### Minimum direct gap of crystals of space group P-6m2: search for a target value

This section searches 11 crystals of space group P-6m2 for a minimum direct gap of 2.732 eV, within 0.100 eV. Calculations are done individually with GPAW 26.7.0, using HSE06@PBE. The crystal structures had been relaxed with r2SCAN before these calculations.

The mean atomic mass of each candidate is already known and is listed below.

```
candidate   mean atomic mass (u)
RbZnCO3F                   32.84
NaLiB2C2                   12.60
CaZnO2                     34.36
Ag2SnPbO4                  75.71
Ba2TlPCl2                  96.82
Ca3ZnO4                    31.20
SiGeO4                     27.45
SrSn2PbO6                  62.82
NaZnCO3F                   23.91
Y2GaInS6                   55.47
La2BeSb2Te                109.66
```

Among crystals of space group P-6m2, a higher mean atomic mass has mostly been found together with a smaller minimum direct gap in earlier results. This trend is used to select candidates.

Starting with Ag2SnPbO4, the result is 1.657 eV. Below target. Next is Y2GaInS6, with a lower mean atomic mass (55.47 u). Result: 1.262 eV. With Y2GaInS6 the deviation increased, against the expected trend. The mean atomic mass alone does not account for the result, so further runs follow. Since the value is below the target, NaZnCO3F is chosen next for its lower mean atomic mass of 23.91 u. It yields 3.899 eV. Fitting a straight line to the last two points, the target corresponds to a mean atomic mass near 37.88 u. CaZnO2, at 34.36 u, is the nearest candidate left and yields 2.704 eV. The crystal therefore matches the target, and no further candidates are needed.